### Screening crystals that contain magnesium by density

Among 10 crystals that contain magnesium, we look for a density of 4.567 g/cm³, within 0.100 g/cm³. Calculations with PET-OMat-S in UPET test the candidates one after another. Each candidate comes with a known mean atomic mass:

```
candidate    structure  mean atomic mass (u)
MgAl4CoO8        F-43m                    23
MgCd2O3           P3m1                    50
MgFePd            Imma                    62
Y4MgScRh2         R-3m                    79
MgZnS2              Cm                    38
LiMg14Ti          Amm2                    25
Mg2Cd3TeSe4         Cm                    83
SrMg2As2         P-3m1                    57
MgZn3Se4            Cm                    67
MgZnCd2Te4        Amm2                   103
```

We can use a trend here. Earlier results for crystals that contain magnesium show that the density is mostly higher where the mean atomic mass is higher. This points to the next candidate.

We start with SrMg2As2. The result is 3.719 g/cm³. Below target, so the search turns to a higher mean atomic mass. Y4MgScRh2 has 79 u and gives 5.625 g/cm³. Linear estimate: mean atomic mass near 67 u. Of the remaining crystals, MgZn3Se4 is closest (67 u). The calculation gives 4.551 g/cm³. The result matches 4.567 g/cm³ within the tolerance. The search among the crystals stops here.